Worked example: choosing from crystals of space group P4/mmm by band gap

Among 11 crystals of space group P4/mmm, which one has a band gap equal to 3.79 eV, to within 0.20 eV? We answer this by calculating the band gap of candidates in turn, using HSEsol in VASP 6.6.1. All geometries were taken from earlier relaxations with LDA. Each candidate's mean atomic mass is available in advance, and the values are set out below.

```
candidate	mean atomic mass (u)
RbKCl2	48.87
Sr2HfSnO6	56.84
RbNaPb2Cl6	73.56
Ba2HfPbO6	75.63
Ba2TiSnO6	53.72
Ba2TaBiO6	76.06
RbNaPb2F6	63.68
CsCd4As3	100.91
CsHg4As3	145.00
Pb2TeSe	155.24
RbNaPb2I6	128.43
```

Among crystals of space group P4/mmm, a higher mean atomic mass has mostly gone with a smaller band gap in earlier results, and this guides which candidate to try.

The first candidate is RbKCl2, whose band gap comes out at 6.56 eV. That is too high, so we turn to a crystal with a higher mean atomic mass: Ba2TaBiO6, whose mean atomic mass is 76.06 u. It gives 0.00 eV. A straight line through the last two results puts the target at a mean atomic mass of about 60.35 u. Of the candidates left, RbNaPb2F6 (63.68 u) comes nearest, and it gives 3.80 eV. This is the crystal we were looking for, so the search ends here.